I wanted to find which of 12 crystals of three elements has a refractive index of 2.322, within 0.060, calculating the refractive index for one candidate at a time with r2SCAN in the unnamed code.

For each candidate, the band gap from earlier calculations is as follows.

| candidate | band gap (eV) |
|---|---|
| Mg3ZnSe4 (P-43m) | 2.81 |
| Li4HN (I4_1/a) | 2.47 |
| ZrTi3O8 (P2/m) | 2.36 |
| Na3NbO8 (I-42m) | 3.25 |
| RbCaF3 (cubic perovskite) | 7.44 |
| Hf3PbO8 (Immm) | 1.94 |
| Si4SnC5 (I-4m2) | 1.44 |
| LaCO (C2/m) | 3.39 |
| Ga2BP3 (Cmc2_1) | 1.42 |
| Th2TeN2 (I4/mmm) | 2.04 |
| Ga3As2P (I-4m2) | 1.38 |
| ThHf2O6 (P-31m) | 5.12 |

Among crystals of three elements, earlier results indicate that a larger band gap usually comes with a lower refractive index. This tells me which candidate to try. I began with Ga3As2P, whose refractive index I calculated as 3.275. Since the value exceeds the target, I took ThHf2O6, whose band gap is larger at 5.12 eV. The result was 2.045. Since the value falls short of the target, I took LaCO, whose band gap is smaller at 3.39 eV. The result was 2.083. The result is below the target. Next came Mg3ZnSe4, with a smaller band gap of 2.81 eV, which gave 2.168. From a straight line through the last two results, the target lies at a band gap of about 1.76 eV. The run for Hf3PbO8, the nearest remaining candidate at 1.94 eV, gave 2.184. To bring the value up, I picked Si4SnC5, with a smaller band gap (1.44 eV), and got 2.655. After six runs, I am ending the search without a match. Based on the results so far and the rule guiding the search, the crystal I am looking for should have a band gap between 1.44 eV and 1.94 eV, but none of the untried candidates falls in that range. The closest result was that of Hf3PbO8, with 2.184.